**Screening of crystals of four elements by formation energy**

Among 11 crystals of four elements, a crystal with a formation energy within 0.080 eV/atom of −0.379 eV/atom is sought. Each candidate is calculated in turn with PBE, using VASP.

The following table lists the mean atomic mass of each candidate, which is already available.

```
candidate    structure  mean atomic mass (u)
BaSrMn2O6        P-6m2                    43
MgZn5Sn2Te8       P3m1                   101
ZrHfSi4N6         P3m1                    39
Y2MnFeO6         Fm-3m                    38
Ti2TaCo8Ni        Pmm2                    67
AlGaBi2O6           R3                    61
HfVNiSi4          Cmcm                    57
TaFeSn2O6       P4/mmm                    57
Zn2CdSnO4         P3m1                    53
Cs5Sr2Bi2Sb       I4mm                   138
Na2MnZnAs2       P-4m2                    53
```

Earlier results for crystals of four elements show that those with a higher mean atomic mass mostly have a higher formation energy. This trend guides the choice of candidates.

1. For the first candidate, BaSrMn2O6, the formation energy comes out as −2.269 eV/atom.
2. This is too low, so a crystal with a higher mean atomic mass is next: MgZn5Sn2Te8, with a mean atomic mass of 101 u. It gives −0.384 eV/atom.

This crystal meets the target of −0.379 eV/atom within the tolerance, and the search stops.